At which pressure does the minimum direct gap of Ga4SeS3 (P3m1) equal 1.393 eV, within 0.006 eV? PBE+D3(BJ) calculations in Quantum ESPRESSO are used to answer this. Runs are available at 0, 1, 2 and 4 GPa and at no intermediate or further settings.

A first run at 4 GPa results in 1.534 eV. The first run used a setting at one end of the available range, and the result was too high. Only settings on one side are therefore left, and 2 GPa was run next. It gave 1.430 eV. From the last two runs, a linear estimate gives roughly 1.3 GPa. The next run is therefore at 1 GPa, the nearest possible setting, and gives 1.391 eV. This is within the tolerance, so the search ends after three runs.

All runs described above are summarised in the following table in chronological order.

```
pressure (GPa)  minimum direct gap (eV)
4                                 1.534
2                                 1.430
1                                 1.391
```